Calculations with LAK in VASP, one candidate at a time, should find which of 14 crystals that contain oxygen has a minimum direct gap of 1.928 eV within 0.200 eV. PBEsol provides the relaxed crystal structures that these calculations start from. The following table shows the mean atomic mass, known in advance for every candidate.

```
candidate,structure,mean atomic mass (u)
Zn3CdO4,P3m1,46.6
Cs6CuAuO2,P-6m2,109.0
SrSnB2O6,R-3,32.4
Sr2TiPbO6,Fm-3m,52.6
SrTiO3,I4/mcm,36.7
LiPO3,R-3c,17.2
MgWO4,Cmcm,45.4
SiO2,Ima2,20.0
Sr2HfTiO6,I4/m,49.8
Si2SnO6,C222,30.1
InCuO2,R-3m,52.6
Si2GePbO8,C2,38.7
La3Ti2N3O4,I-4m2,51.5
In2O3,Pbcn,55.5
```

Earlier results for crystals that contain oxygen guide the search. In these crystals, the minimum direct gap is mostly smaller when the mean atomic mass is higher. A first calculation for LiPO3 yields 5.093 eV. The result lies above the target. We therefore turn to Sr2TiPbO6, whose mean atomic mass of 52.6 u is higher, and obtain 2.490 eV. From a straight line through the last two results, the target corresponds to a mean atomic mass of about 60.2 u. Of the crystals left, In2O3 (55.5 u) fits best and returns 1.886 eV. That matches the target of 1.928 eV, and the search stops after three runs.